The aim is to find, among 15 crystals that contain aluminium, a crystal whose mean nearest-neighbour distance is 2.05 Å within 0.02 Å. We calculate one candidate after another, using LDA in GPAW 26.7.0. The table below lists the known mean atomic mass of each candidate.

```
candidate           mean atomic mass (u)
Al2TlP3 (I-4m2)                     58.5
AlFe (CsCl type)                    41.4
AlGaNi2 (Heusler)                   53.5
AlNi2Cu (P4/mmm)                    52.0
AlInSbN (P3m1)                      69.4
AlAuSe2 (P-3m1)                     95.5
Sr2NbAlO6 (P4/mmm)                  39.1
AlGaS3 (R3c)                        38.6
Al3Rh (P-6m2)                       46.0
Al2In2SbAs3 (Amm2)                  78.8
Al2InAs3 (P3m1)                     65.6
AlCuAg (P3m1)                       66.1
AlSbAsN (P3m1)                      59.4
InAlSb2 (R3m)                       96.3
Li2AlPt (F-43m)                     59.0
```

Among crystals that contain aluminium, a higher mean atomic mass has mostly gone together with a larger mean nearest-neighbour distance in earlier results. This helps us decide which candidate to try.

1. AlAuSe2 goes first, with a mean nearest-neighbour distance of 2.63 Å.
2. To bring the result down, we choose Sr2NbAlO6, whose mean atomic mass is lower at 39.1 u. The calculation gives 2.06 Å.

So this is the crystal in question, and no further candidates need to be checked.